## Solution sheet: uniaxial strain along z and the shortest interatomic distance of ZnGeP2 (chalcopyrite)

The target is a shortest interatomic distance of 2.385 Å for ZnGeP2 (chalcopyrite), within 0.001 Å. The setting to vary is the uniaxial strain along z. Each run uses PBE in the unnamed code. We can run the calculation at 0, +0.75, +1.5, +2.25 and +3 % only.

The first run is at 0 %. It gives 2.360 Å. The current value is too low. Physics tells us that stretching a crystal usually moves its atoms apart. This points to +1.5 %, which gives 2.371 Å. Draw a straight line through the last two results. It meets the target near +3.41 %. So the next run is at +3 %, which gives 2.384 Å. This is within the tolerance of the target value. We stop here after three runs.

For reference, the table below shows each run in turn.

\begin{tabular}{lr}
\hline
strain (\%) & shortest distance (Å) \\
\hline
0 & 2.360 \\
1.5 & 2.371 \\
3 & 2.384 \\
\hline
\end{tabular}